### Screening crystals that contain aluminium for a target band gap

Among 14 crystals that contain aluminium, the aim is to find one with a band gap of 3.45 eV, within 0.20 eV. The band gap is calculated with BLYP in VASP, one candidate at a time. All calculations start from structures that had been relaxed with PBEsol.

The mean atomic mass of each candidate needs no new calculation. It is given in the table below.

| candidate | mean atomic mass (u) |
|---|---|
| TiCrAlC (P3m1) | 35 |
| AlMo3 (R-3m) | 79 |
| AlRe3 (R-3m) | 146 |
| AlInSbAs (Pmm2) | 85 |
| Al5Ga (C2/m) | 34 |
| ScZn2Al3O8 (R-3m) | 27 |
| AlInCdO4 (R3m) | 45 |
| LuZr2AlO7 (Imma) | 45 |
| Al5Ga2As7 (C2) | 57 |
| Al2GaN3 (Imm2) | 28 |
| Ta3Al (R-3m) | 142 |
| AlGa2AsP2 (P3m1) | 51 |
| AlBN2 (P3m1) | 16 |
| Zn2Al3InO8 (R-3m) | 32 |

Among crystals that contain aluminium, a higher mean atomic mass mostly goes with a smaller value of the band gap, according to earlier results. The search uses this relation.

For the first candidate, ScZn2Al3O8, the band gap is 3.85 eV. The target lies below this value. The next crystal should have a higher mean atomic mass, and TiCrAlC, at 35 u, is chosen. Its result is 0.00 eV. Fitting a straight line through the last two results points to a mean atomic mass of about 28 u. Al2GaN3 is the closest candidate left, at 28 u, and gives 3.43 eV. This crystal meets the target of 3.45 eV within the tolerance. Three runs were needed in total.